The thickness of a film with (001) faces at which the surface energy of WSi2 (I4/mmm) reaches 1.138 J/m² within 0.007 J/m² is sought. It is determined by SevenNet-0 calculations with SevenNet. Runs are restricted to 3.9, 7.8, 11.7 and 15.6 Å, and no other settings can be used.

At 7.8 Å, a value of 1.236 J/m² is obtained. Since the result is too high and one run does not show the direction, 15.6 Å is tried next. The result is 1.125 J/m². A run at 11.7 Å, between 7.8 Å and 15.6 Å where the target lies, yields 1.142 J/m². This result lies within the tolerance of the target value, so no further runs were made.